Tuning the band gap of Na2HgO2 (I4/mmm) by strain along [100] under uniaxial stress

The question for this entry: at which strain along [100] under uniaxial stress does the band gap of Na2HgO2 (I4/mmm) reach 1.541 eV, within 0.005 eV? We answer it with PBEsol+D3 calculations in SIESTA. Runs are possible only at -1.5, -1, -0.5 and 0 %.

At 0 % the result is 1.638 eV. With the first run at an end of the range and its value too high, there is just one side left to search. Next in line is -1 %, giving 1.572 eV.

A linear estimate from the last two runs points to about -1.47 %. We run at the closest available setting, -1.5 %, and get 1.539 eV. The result lies within the tolerance, and we stop the search at this point.